Search over biaxial strain in the (0001) plane for AlGaSbAs (R3m). Goal: minimum direct gap 0.37 eV ± 0.01 eV. Each run uses PBE in GPAW 26.7.0. The calculations use structures relaxed earlier with PBEsol. The available settings are limited to -3, -1.5, 0, +1.5 and +3 %.

The search begins at 0 %, with a result of 0.44 eV. The value is too high, and one run does not show the direction. A second run at −1.5 % gives 0.50 eV. From a straight line through the two latest results, the target is expected near +1.8 %. At +1.5 %, the nearest setting available, the result is 0.37 eV. This is within tolerance. The search ends.